Which share of Ge replaced by Sb gives SiGe7 (R3) a lattice parameter a of 9.8070 Å, within 0.0100 Å? To find out, we calculate the lattice parameter a with PBEsol in GPAW 26.7.0 at several settings. Only the settings 0, 3.57, 7.14 and 14.29 % are open to calculation, and no values in between can be tried.

The first run, at 7.14 %, gives 9.8719 Å. We are above the target, and one run cannot show the way. A second run, at 14.29 %, gives 9.9540 Å. A linear estimate from the last two runs puts the target near 1.5 %. The nearest setting we can use is 0 %, and it gives 9.7491 Å. A straight line through the last two runs reaches the target at about 4.0 %. The nearest setting available is 3.57 %, which gives 9.8102 Å. This result lies within the tolerance, which completes the search.